At what biaxial strain in the (0001) plane does the mean nearest-neighbour distance of Ti6AlSiC4 (P-6m2) reach 2.2288 Å within 0.0010 Å? Runs with PET-OMAD-S in UPET 0.3.1 settle this. Calculations are available only at 0, +1, +2 and +3 %, so the answer must be chosen from these settings.

Starting at +1 % gives 2.2109 Å. The value so far is too low. Since stretching a crystal usually moves its atoms apart, the next run uses +3 %, which gives 2.2285 Å. The result is within the tolerance, which ends the search after two runs.